The aim is to find the biaxial strain in the (100) plane at which the volume per atom of W3MoSe4S4 (Cm) reaches 18.51 Å³ within 0.05 Å³. Each run uses GFN1-xTB in tblite. Only the settings -1.6, -0.8, 0, +0.8 and +1.6 % are available for calculation.

Starting at -1.6 %, the result is 17.54 Å³. The search has so far given a value that is too low. We used the fact that stretching a crystal usually gives it more volume to choose the next setting. That setting is 0 %. The result is 18.04 Å³. Drawing a straight line through the last two runs gives about +1.50 %. At +1.6 %, the nearest available setting, the result is 18.53 Å³. This result matches the target of 18.51 Å³ within the tolerance. The search ends here, after three runs.

The table below summarizes the runs described above in their original sequence.

| strain (%) | volume per atom (Å³) |
|---|---|
| -1.6 | 17.54 |
| 0 | 18.04 |
| 1.6 | 18.53 |